Calculations with PBEsol in Quantum ESPRESSO are performed on one candidate at a time to find which of 13 crystals that contain iron has a mean nearest-neighbour distance of 1.84 Å, within 0.03 Å. The table below lists the known mean atomic mass of each candidate.

| candidate | structure | mean atomic mass (u) |
|---|---|---|
| AlFe | CsCl type | 41.4 |
| BaCaFeH6 | F-43m | 26.6 |
| FeNi2Au | R-3m | 92.6 |
| MnFePt2 | P4/mmm | 125.2 |
| Ti2Fe4SnC | P4/mmm | 56.2 |
| Mn2FeSe2S | P3m1 | 59.3 |
| FeCuH4 | Cmmm | 20.6 |
| V2CrFe | P4/mmm | 52.4 |
| FeCo2Sn | Heusler | 73.1 |
| Fe2Ni5Pt | P4/mmm | 75.0 |
| MnFe4B2P | I4/mcm | 41.4 |
| FeCo2NiB2 | Fmm2 | 42.3 |
| Y3FeCu | P6_3/m | 77.2 |

Among crystals that contain iron, a higher mean atomic mass has been found in earlier results to go mostly with a larger mean nearest-neighbour distance, and the selection was guided accordingly.

1. For FeNi2Au, the first crystal calculated, the mean nearest-neighbour distance comes out as 2.49 Å.
2. This result is too high, so a crystal with a lower mean atomic mass is taken next: AlFe, with a mean atomic mass of 41.4 u. It gives 2.46 Å.
3. The value is too high, and FeCuH4, having a lower mean atomic mass of 20.6 u, is therefore examined. It gives 1.66 Å.
4. Linear estimation based on the previous two results points to a mean atomic mass of about 25.3 u. Accordingly, BaCaFeH6, with 26.6 u, is calculated next, giving 1.83 Å.

The target of 1.84 Å is reached within the tolerance, and the search was completed after four runs with this crystal.